For TaB2 (P6/mmm), which strain along [11-20] under uniaxial stress gives a volume per atom of 9.033 Å³, within 0.008 Å³? We answer this with calculations in the unnamed plane-wave code, using PBEsol. The choice of settings is limited to -3.6, -2.4, -1.2 and 0 %, and no further values can be calculated.

A first calculation at −1.2 % yields 8.977 Å³.

The current value is too low. It is known that stretching a crystal usually gives it more volume, so the appropriate next step is 0 %, for which the value is 9.029 Å³.

This is within the tolerance of the target, and the search is complete.